## Identification of a crystal with a specified change in volume per atom among germanium-doped crystals

The search concerns which of 10 germanium-doped crystals has a change in volume per atom of 0.84 % to within 0.08 %. Candidates are evaluated one by one using r2SCAN+SOC in the unnamed plane-wave code. For each candidate, the distance to the site's neighbours obtained in earlier calculations is summarised in the table below.

| candidate | crystal structure | defect | mean distance to neighbours (Å) |
|---|---|---|---|
| AlCo2Si2 | P-3m1 | Ge-doped, cell of 45 atoms | 2.3321 |
| Cu2HgSiTe4 | I-42m | Ge-doped, cell of 40 atoms | 2.6392 |
| Nb3Si | Pm-3n | Ge-doped, cell of 32 atoms | 2.8802 |
| Pd5SnP | P4/mmm | Ge-doped, cell of 28 atoms | 2.8031 |
| Zn2Si2As3P | C2 | Ge-doped, cell of 32 atoms | 2.3961 |
| ScInPdPt | F-43m | Ge-doped, cell of 32 atoms | 2.7380 |
| AlInO3 | R3c | Ge-doped, cell of 40 atoms | 1.9221 |
| Al3Cu2 | P-3m1 | Ge-doped, cell of 30 atoms | 2.5284 |
| TiAlCu2 | Heusler | Ge-doped, cell of 32 atoms | 2.6224 |
| CaLi2SiO4 | I-42m | Ge-doped, cell of 32 atoms | 1.7531 |

Among germanium-doped crystals, a smaller change in volume per atom has mostly been found together with a larger distance to the site's neighbours in earlier work. The selection is guided accordingly. For Ge-doped Zn2Si2As3P, chosen as the starting candidate, the change in volume per atom is found to be 0.95 %. A larger distance to the site's neighbours is sought next because the value is too high, and Ge-doped TiAlCu2, with a distance to the site's neighbours of 2.6224 Å, gives -0.01 %. Since this result is too low, a crystal with a smaller distance to the site's neighbours is selected next: Ge-doped Al3Cu2, with 2.5284 Å, which gives 0.83 %. The target of 0.84 % is thus met by this crystal, and no further candidates were examined.